The aim here is to find the share of Cu replaced by Fe at which the density of states near the Fermi level of Cu2AgSn (P2_1/m) reaches 0.242 states/eV per atom, within 0.020 states/eV per atom. This is done with calculations using optB88-vdW in VASP. Before these calculations, the crystal structures were relaxed with LDA, which is another method. Only a fixed set of settings is available for the runs, namely 0, 6.25, 12.5 and 25 %.

At 25 %, the first calculation gives 0.555 states/eV per atom. Since the first result was too high and it came from the setting at the very end of the range, the search had to move in the only direction left. This led to 12.5 %, which gave 0.390 states/eV per atom. From the last two runs, a straight line would reach the target near 1.3 %. Since the nearest available setting is 0 %, the next run uses it and gives 0.246 states/eV per atom. The result is within the tolerance, so the search is complete after three runs.